The question was at which biaxial strain in the (001) plane the volume per atom of AlCl3 (C2/m) came to 20.937 Å³, within 0.070 Å³. This was answered by PBEsol+D3 calculations in GPAW. Runs were possible only at -2, -1, 0, +1 and +2 %.

Run 1 was made at +1 % and gave 21.679 Å³.

Since the value was too high and stretching a crystal usually gives it more volume, the setting was moved to -1 %. That run gave 20.974 Å³.

The result lay within the tolerance, so the search stopped there.